The problem is to find which of 8 crystals with the zinc-blende structure has a band gap of 0.951 eV, within 0.100 eV. The band gap is calculated with BLYP in SIESTA, for one candidate at a time. We have at our disposal the mean atomic mass of each candidate, listed in the table below.

| candidate | mean atomic mass (u) |
|---|---|
| CdTe | 120 |
| ScN | 29 |
| ZnO | 41 |
| GaN | 42 |
| NiSi | 43 |
| InN | 64 |
| CdSe | 96 |
| AlN | 20 |

Earlier results for crystals with the zinc-blende structure show that those with a higher mean atomic mass mostly have a smaller band gap. This guides the choice of the next candidate.

For NiSi, the first candidate, the band gap is found to be 0.000 eV. Since the value is too low, the next candidate should have a lower mean atomic mass. We choose AlN (20 u), which gives 3.637 eV. The last two results suggest, on a straight line, a mean atomic mass of about 37 u. We therefore calculate ZnO, whose mean atomic mass of 41 u is the closest remaining, and obtain 0.888 eV. The result matches the target of 0.951 eV within the tolerance, so this is the crystal we were looking for.